We search 15 crystals that contain hafnium for a formation energy of −2.497 eV/atom, within 0.100 eV/atom, using PBE calculations in CP2K, one candidate after another. Before starting, look at the mean nearest-neighbour distance of the candidates, which earlier calculations provide:

| candidate | structure | mean nearest-neighbour distance (Å) |
|---|---|---|
| ZrHfMoN3 | Imm2 | 2.0492 |
| Hf2AlNi2 | P4/mbm | 2.5890 |
| HfNbCN | P4/mmm | 2.2426 |
| ZrHfSe4 | P-4m2 | 2.6926 |
| Ca2HfSnO6 | P4mm | 2.1159 |
| Hf4SeS7 | R3m | 2.5537 |
| HfNbVN3 | Imm2 | 2.1309 |
| Hf2SN | P4/mmm | 2.4230 |
| HfWO5 | C2/m | 1.8877 |
| HfNiIr2Si4 | Pm | 2.3871 |
| HfTiTaNbN4 | P2/m | 2.1910 |
| Hf4Nb2C3N3 | Pm | 2.2333 |
| Hf2TaNbSi4 | Pmmm | 2.6531 |
| HfSiO4 | I4_1md | 1.8187 |
| Ba2HfTiO6 | P4mm | 2.1620 |

The choice is guided by earlier results for crystals that contain hafnium, where a higher formation energy is mostly found together with a larger mean nearest-neighbour distance.

The first candidate is Ba2HfTiO6, with a formation energy of −3.266 eV/atom.

The result is too low, so the search moves to a larger mean nearest-neighbour distance. For HfNiIr2Si4, with 2.3871 Å, the value is −0.438 eV/atom.

The last two results, joined by a straight line, point to a mean nearest-neighbour distance of about 2.2232 Å. Of those left, Hf4Nb2C3N3 with 2.2333 Å is nearest. It yields −1.352 eV/atom.

Since the result is too high, we pick a crystal with a smaller mean nearest-neighbour distance, namely HfTiTaNbN4 (2.1910 Å), and get −1.461 eV/atom.

Here the search comes to an end without finding a suitable crystal. Based on the results and on the rule used to choose candidates, a mean nearest-neighbour distance between 2.1620 Å and 2.1910 Å would be needed, but none of the untried candidates has one. For reference, the closest result was for Ba2HfTiO6, at −3.266 eV/atom.